Selecting among crystals of two elements by net spin moment per atom

Among 12 crystals of two elements, one is to be found whose net spin moment per atom equals 1.44 μB within a tolerance of 0.05 μB. The candidates are calculated one after another, with revPBE in VASP 6.6.1. The geometries were taken from an earlier relaxation carried out with PBE.

The density of states near the Fermi level of each candidate is known from earlier calculations and is listed in the table below.

| candidate | structure | DOS within 0.2 eV of the Fermi level (states/eV per atom) |
|---|---|---|
| Co3Rh | Cmmm | 1.3 |
| Fe3Pt | Cu3Au type | 1.1 |
| Co3Rh | Cu3Au type | 1.3 |
| FeSi | C2/m | 0.6 |
| VO2 | I4_1/amd | 0.7 |
| FeSi | P6/mmm | 0.7 |
| FeSi | rock salt | 1.5 |
| Ni2Pd | P-3m1 | 1.7 |
| FeNi | C2/m | 0.9 |
| Co3Rh | P-6m2 | 1.0 |
| VO2 | rutile | 0.5 |
| VO2 | fluorite | 0.7 |

Earlier results for crystals of two elements show a tendency for a higher density of states near the Fermi level to go with a larger net spin moment per atom, and this tendency guides the search. A first calculation is made for VO2 (fluorite), giving 0.33 μB. As the result is too low, Co3Rh (Cmmm) is taken next, its density of states near the Fermi level of 1.3 states/eV per atom being higher. The calculation gives 1.47 μB. Since the target of 1.44 μB is met within the tolerance, this crystal is taken as the answer.